We searched 10 point defects in crystals that contain magnesium for a substitution energy of 7.38 eV (tolerance 0.20 eV), calculating one candidate after another with PET-OMat-S in UPET. From earlier calculations, the candidates have the following changes in volume per atom:

```
candidate	crystal structure	defect	change in volume (%)
MgHfIn2O6	P-3m1	Bi-doped, cell of 40 atoms	2.549
CaYMg4	F-43m	Mn-doped, cell of 24 atoms	-1.188
MgZn2CdO4	Amm2	Ag-doped, cell of 32 atoms	-0.651
Mg3Sc2Ru	P4/mmm	Ca-doped, cell of 54 atoms	1.373
MgZn3O4	P3m1	Al-doped, cell of 48 atoms	-0.348
MgZnCd2O4	P3m1	Ga-doped, cell of 32 atoms	-1.919
MgFeB4	P6/mmm	Li-doped, cell of 24 atoms	-0.979
MgTiO3	R3c	Ta-doped, cell of 40 atoms	0.541
MgHfB4	Pmmm	Cd-doped, cell of 24 atoms	1.530
CaMgF4	P4/mmm	Bi-doped, cell of 24 atoms	3.973
```

For point defects in crystals that contain magnesium, earlier results show that a larger change in volume per atom mostly goes with a higher substitution energy. The choice of candidate follows this.

1. For Ag-doped MgZn2CdO4, the first candidate, the substitution energy is 2.50 eV.
2. The value is too low, so the next candidate, Bi-doped MgHfIn2O6, has a larger change in volume per atom (2.549 %). It yields 2.17 eV.
3. With Bi-doped MgHfIn2O6 the result drifted away from the target, against expectation from the change in volume per atom. So the change in volume per atom is not all that counts, and we went on. Since the value falls short, we chose Bi-doped CaMgF4, with a larger change in volume per atom of 3.973 %, and obtained 7.42 eV.

So this is the one, and the search is complete after three runs.